The aim is to find, among 9 crystals that contain tungsten, one with an effective hole mass of 1.034 mₑ, within 0.010 mₑ. Candidates are calculated one by one with r2SCAN+D3(BJ) in VASP 6.6.1.

The band gap of every candidate is known from earlier calculations:

| candidate | band gap (eV) |
|---|---|
| WMoSe4 (C2/m) | 1.03 |
| W2Te2SeS (P3m1) | 0.59 |
| W4Te3Se5 (Pm) | 0.99 |
| WS2 (P6_3/mmc) | 1.12 |
| WSeS (Pm) | 1.03 |
| W2Se3S (Cm) | 1.11 |
| Cu2WP2Cl2 (Fmm2) | 0.37 |
| WMoTeSe2S (Pm) | 0.84 |
| WAsBr (P6_3mc) | 0.79 |

Within crystals that contain tungsten, earlier results indicate that the effective hole mass is mostly smaller where the band gap is larger. This guides which candidate comes next. First calculated is WAsBr: 2.071 mₑ. This is too high, so the next candidate has a larger band gap: WS2, at 1.12 eV. It gives 0.641 mₑ. A smaller band gap should raise the result, so W4Te3Se5 (0.99 eV) follows and gives 1.037 mₑ. This is the crystal the search was looking for.